## A search of crystals of space group I2_12_12_1 for a target band gap

We wish to identify which of 9 crystals of space group I2_12_12_1 comes within 0.04 eV of a band gap of 0.94 eV. Each candidate is calculated separately in the unnamed plane-wave code with PBEsol.

The following table gives the mean nearest-neighbour distance for every candidate. These values were obtained in earlier calculations.

```
candidate,mean nearest-neighbour distance (Å)
Zn2CdSe3,2.504
AlAgTeSe,2.526
MgSiAsP,2.355
AlAuSeS,2.349
SiGe2SnC4,1.960
LiInSeS,2.462
MgSnAsP,2.552
ZnHg2Te3,2.756
MgGeAsP,2.414
```

It helps to know a trend seen in earlier results for crystals of space group I2_12_12_1: a larger mean nearest-neighbour distance usually comes with a smaller band gap. We rely on this trend when picking candidates.

For the first run we choose MgSnAsP, and obtain 0.86 eV.

Since the value is too low, the next candidate should have a smaller mean nearest-neighbour distance. We take AlAgTeSe (2.526 Å) and find 0.96 eV.

This crystal meets the target within the tolerance, which concludes the search.